**Search of films that contain sulfur for a specified value of ionisation energy**

Among 10 films that contain sulfur, which one has an ionisation energy of 5.691 eV, to within 0.060 eV? Candidates are calculated one after the other with PBE in VASP. Values of the mean nearest-neighbour distance from earlier calculations are available for each candidate and are shown in the table below.

```
candidate            crystal structure                    film  mean nearest-neighbour distance (Å)
Cd4HgS5(100)                     I-4m2                   6.3 Å                               2.5149
Zn5Se4S(11-20)                     R3m                   8.0 Å                               2.3929
Sr3Cd3Ge3Te8S4(100)                  –  13 Å, S at the surface                               2.6530
Pb2TeS(11-20)                     R-3m                   4.4 Å                               2.8157
Mg2ZnTe2S(11-20)                  P3m1                   8.7 Å                               2.5462
Pb6SeS5(010)                      C2/m                  19.2 Å                               2.8734
Zn4CdSe4S(100)                    Imm2                   6.1 Å                               2.4101
AlInS3(10-10)                      R-3                   7.3 Å                               2.3225
GaCuS2(110)                      I-42d                   3.8 Å                               2.2333
Ti3S2O4(001)                         –   7 Å, S at the surface                               2.0306
```

For films that contain sulfur, previous results indicate that the ionisation energy is mostly lower where the mean nearest-neighbour distance is larger. The next candidate is chosen on this basis.

For AlInS3(10-10), the first crystal considered, the calculation gives 6.375 eV.

Being above the target, this result points to a crystal with a larger mean nearest-neighbour distance. Cd4HgS5(100), whose mean nearest-neighbour distance is 2.5149 Å, gives 5.782 eV.

From the last two results, a linear estimate indicates a mean nearest-neighbour distance of approximately 2.5444 Å. The next candidate is therefore Mg2ZnTe2S(11-20) (2.5462 Å), with the result 5.722 eV.

This crystal meets the criterion, and no further candidates need to be examined.